## Setting the ionisation energy of Cu2O (Pn-3m) by varying the thickness of a film with (111) faces

The question is this. At which thickness of a film with (111) faces does the ionisation energy of Cu2O (Pn-3m) reach 5.51 eV, within 0.02 eV? Calculations with HSE03 in VASP will answer it. Before these calculations, all structures were relaxed with PBE. The choice of setting is limited. A run can be made at 5, 7.5, 10 and 12.4 Å only.

We begin at 7.5 Å. The result is 5.65 eV. The value is above the target. The direction to move is not yet known, so we try 5 Å. The result is 5.94 eV. The result moved further from the target. The next setting, 12.4 Å, lies on the other side. There the value is 5.52 eV. This meets the target. At 12.4 Å, the value is 5.52 eV, close enough to 5.51 eV. The search took three runs.

The following table summarises the runs. The order is that in which they were carried out.

```
thickness (Å)  ionisation energy (eV)
7.5                              5.65
5                                5.94
12.4                             5.52
```